I search 15 crystals that contain selenium for a formation energy of −0.211 eV/atom, within 0.020 eV/atom. Each candidate gets its own PBE+D3(BJ) calculation in Quantum ESPRESSO. I start from the known mean atomic mass of the candidates, listed here.

| candidate | mean atomic mass (u) |
|---|---|
| GaAuSeS (P-6m2) | 94.4 |
| Bi2Sb2Te5Se (C2/m) | 137.8 |
| In2TeSeS (R3m) | 93.7 |
| In2SeS2 (P-3m1) | 74.5 |
| Ga2Te2Se (R-3m) | 94.7 |
| Bi4Sb4TeSe6S5 (Pm) | 104.2 |
| Al2TeSe2 (R3m) | 67.9 |
| In4TeSeS2 (P3m1) | 91.2 |
| InSe (R3m) | 96.9 |
| AlGa2In9Te3Se9 (P31m) | 95.6 |
| GaAgTeSe (R3m) | 96.0 |
| Al3GaAg4Se4O4 (R3m) | 60.1 |
| Ga4Se3S (Pm) | 68.5 |
| GaAsTeSe2 (R3m) | 86.0 |
| HgPbSe2 (R3m) | 141.4 |

Among crystals that contain selenium, a higher mean atomic mass mostly goes with a higher formation energy, according to earlier results. That guides which candidate I try. I start with In2TeSeS, which gives −0.418 eV/atom. Since the result lies below the target, I pick InSe, whose mean atomic mass is higher at 96.9 u. It gives −0.471 eV/atom. InSe breaks the rule of thumb and lands further from the target. The mean atomic mass is only part of it. Since the result lies below the target, I pick Bi2Sb2Te5Se, whose mean atomic mass is higher at 137.8 u. It gives −0.208 eV/atom. That is within the tolerance, so this is the crystal the search was for.